Which of 11 crystals of four elements has an effective hole mass of 0.53 mₑ within 0.06 mₑ? To answer this, candidates were calculated one after another using PBE as implemented in VASP 6.6.1. For reference, the values of band gap obtained in earlier calculations are summarised below for all candidates.

```
candidate,band gap (eV)
Ca2Mg4Bi3Sb (Cm),0.69
Sc3Al2GaN6 (C2/m),1.04
Al3B3PN5 (P3m1),0.36
Cs2AgSbI6 (Fm-3m),0.42
Al6SbAsP4 (Cm),0.68
Ga2Tl2Te3Se (Fmm2),0.53
Y6TaNbO14 (C2/m),3.03
MnZnCd2Se4 (Cm),0.34
Zn2Cd4Te3Se3 (Cm),0.46
CsAu3PCl (P3m1),0.61
La3Sn2N3O4 (Immm),1.13
```

For crystals of four elements, earlier calculations indicate that the effective hole mass is mostly larger where the band gap is larger. This relation informed the order in which candidates were examined.

Starting with MnZnCd2Se4, the calculated effective hole mass is 0.14 mₑ.

The result is under the target, so we moved to Ca2Mg4Bi3Sb, a crystal with a larger band gap (0.69 eV). Its value is 0.13 mₑ.

Contrary to the expected trend, Ca2Mg4Bi3Sb moves the result away from the target, so the band gap cannot be the sole guide. As the result falls short of the target, we turned to Sc3Al2GaN6, whose band gap is larger (1.04 eV). The calculated value is 0.54 mₑ.

This crystal meets the requirement, and no further candidates were examined.